The search covers 10 crystals of space group R3m, with the goal of a density of 3.27 g/cm³ to within 0.10 g/cm³. Candidates are calculated one by one with r2SCAN+D3(BJ) as implemented in the unnamed plane-wave code.

For all candidates, the mean atomic mass is available in advance, as shown below.

```
candidate	mean atomic mass (u)
AlInBiAs	106.4
K4CdAsP	53.5
GaHgSbTe	129.9
ZrHf2TiO8	52.0
GaS	50.9
AlN	20.5
GaAlP2	39.7
GaAsTeSe2	86.0
MoS2	53.4
Al4TeSeC2	42.3
```

In earlier results for crystals of space group R3m, those with a higher mean atomic mass mostly had a higher density. The search relies on this trend when choosing candidates.

Starting with ZrHf2TiO8, the search obtains a density of 8.33 g/cm³. Since the result is above the target, a crystal with a lower mean atomic mass is chosen next. This is AlN, whose mean atomic mass is 20.5 u, and its result is 3.30 g/cm³. Since this result is within the tolerance of the target value, the search among the candidates is complete.